**Searching crystals of two elements for a wanted minimum direct gap**

The question here is which of 11 crystals of two elements reaches a minimum direct gap of 1.05 eV, give or take 0.20 eV. We calculated the minimum direct gap one candidate at a time, using r2SCAN in GPAW 26.7.0. The structures we used were relaxed beforehand with a different method, PBE.

To guide the search, the table shows the known mean atomic mass of each candidate.

| candidate | structure | mean atomic mass (u) |
|---|---|---|
| HgTe | P3_121 | 164.1 |
| SnC | wurtzite | 65.4 |
| TiO2 | P4_2/nmc | 26.6 |
| KF | rock salt | 29.0 |
| GeO2 | Fd-3m | 34.9 |
| NaCl | rock salt | 29.2 |
| SiGe | P-3m1 | 50.4 |
| GaP | R-3m | 50.3 |
| CsH | CsCl type | 67.0 |
| BeO | P4_2/mnm | 12.5 |
| AlAs | wurtzite | 51.0 |

Previous results for crystals of two elements suggest that the mean atomic mass and the minimum direct gap tend to move in opposite directions: a higher mean atomic mass mostly means a smaller minimum direct gap. We let this guide our choice.

1. For NaCl, our first candidate, we get a minimum direct gap of 5.81 eV.
2. This is too high, so next we tried a crystal with a higher mean atomic mass: CsH, whose mean atomic mass is 67.0 u. It gives 3.16 eV.
3. Since this is too high, the next candidate should have a higher mean atomic mass. We chose HgTe (164.1 u) and got 1.03 eV.

This matches 1.05 eV within the tolerance, so the search is over.